A target band gap among crystals of four elements

The task is to identify which of 15 crystals of four elements reaches a band gap of 2.560 eV within 0.100 eV. Calculations with PBE0 in VASP 6.6.1 treat one candidate at a time. The structures were taken from an earlier relaxation with PBEsol.

The candidates and their known mean atomic mass are listed in the table below.

```json
[
  {"candidate": "Ba2ZrTiO6", "structure": "Fm-3m", "mean atomic mass (u)": 50.97},
  {"candidate": "Al6Sb2AsP3", "structure": "C2", "mean atomic mass (u)": 47.77},
  {"candidate": "MgCdSi2As4", "structure": "I-4", "mean atomic mass (u)": 61.57},
  {"candidate": "Sr2HfTiO6", "structure": "Fm-3m", "mean atomic mass (u)": 49.76},
  {"candidate": "ScAl4InN6", "structure": "Cm", "mean atomic mass (u)": 29.31},
  {"candidate": "In6SbAs2P3", "structure": "P3m1", "mean atomic mass (u)": 87.79},
  {"candidate": "SiGeSn2O8", "structure": "Cmm2", "mean atomic mass (u)": 38.84},
  {"candidate": "RbGeI2Br", "structure": "Cm", "mean atomic mass (u)": 98.36},
  {"candidate": "YAgW2O8", "structure": "C2/m", "mean atomic mass (u)": 57.70},
  {"candidate": "Ti4PdPt3Ge4", "structure": "P-43m", "mean atomic mass (u)": 97.80},
  {"candidate": "BaGe2SnO7", "structure": "Imma", "mean atomic mass (u)": 46.66},
  {"candidate": "GaInB2N4", "structure": "Cm", "mean atomic mass (u)": 32.77},
  {"candidate": "Cs2AlAgCl6", "structure": "Fm-3m", "mean atomic mass (u)": 61.34},
  {"candidate": "CsAgPb2I6", "structure": "P4/mmm", "mean atomic mass (u)": 141.66},
  {"candidate": "ScPb2BiO6", "structure": "P4/mmm", "mean atomic mass (u)": 76.43}
]
```

Among crystals of four elements, a higher mean atomic mass mostly goes with a smaller value of band gap, according to earlier results. The search makes use of this.

The first candidate is SiGeSn2O8, with a band gap of 4.092 eV. Too high a value calls for a higher mean atomic mass, so ScPb2BiO6 (76.43 u) follows. It gives 1.677 eV. A linear estimate from the last two results puts the target near a mean atomic mass of 62.69 u. The nearest remaining candidate is MgCdSi2As4 (61.57 u), which yields 2.555 eV. This crystal matches the target 2.560 eV, so the search stops here after three runs.